For La (hcp) I look for the pressure at which the lattice parameter c comes to 5.868 Å, within 0.020 Å, using r2SCAN calculations in the unnamed plane-wave code. My calculations are limited to the following settings: 0, 2, 4 and 8 GPa.

Starting at 0 GPa, I find 5.985 Å.

So far the result is too high, and I know that pressure usually shortens the lattice parameters. That points me to 2 GPa. It gives 5.867 Å.

That is within the tolerance, so I stop here.

An interpolation between the runs puts the exact value of 5.868 Å at about 1.98 GPa.